At which biaxial strain in the (0001) plane does the minimum direct gap of Mg3TeSe2 (P3m1) come to 1.630 eV, within 0.006 eV? To answer this, PBEsol calculations are run in VASP 6.6.1 at several settings. Only the settings -1.5, -0.75, 0, +0.75 and +1.5 % can be computed.

A first run is made at 0 %. It gives 1.581 eV. This is below the target, and a single run does not show which way to move, so a second run is made at −1.5 %. It gives 1.498 eV. A linear estimate from the last two results places the target near +0.89 %. The next run is therefore at +0.75 %, the closest setting available, and it gives 1.615 eV. The change was in the right direction but too small. Moving further, to +1.5 %, gives 1.643 eV. No available setting meets the tolerance. The neighbouring settings +0.75 % and +1.5 % give results on either side of 1.630 eV, and of the two, +1.5 % comes closest with 1.643 eV. Interpolating linearly between them places the target near +1.15 %.

The runs discussed so far appear below, listed in the order in which they were made.

| strain (%) | minimum direct gap (eV) |
|---|---|
| 0 | 1.581 |
| −1.5 | 1.498 |
| 0.75 | 1.615 |
| 1.5 | 1.643 |